Calculations with PBE in VASP are used to determine the share of As replaced by P at which the volume per atom of AlAs (zinc blende) equals 20.874 Å³, within a tolerance of 0.100 Å³. The setup permits calculations at 0, 25, 50, 75 and 100 %, and no other values can be chosen.

A first calculation is made at 0 %. The result is 23.544 Å³. An initial value above the target, obtained at the limit of the range, left settings on only one side to try. Next was 25 %: 22.832 Å³. According to a straight line through the last two points, the target lies at roughly 94 %. At 100 %, the nearest available setting, the value is 20.859 Å³. Since this is within the tolerance, the search is complete.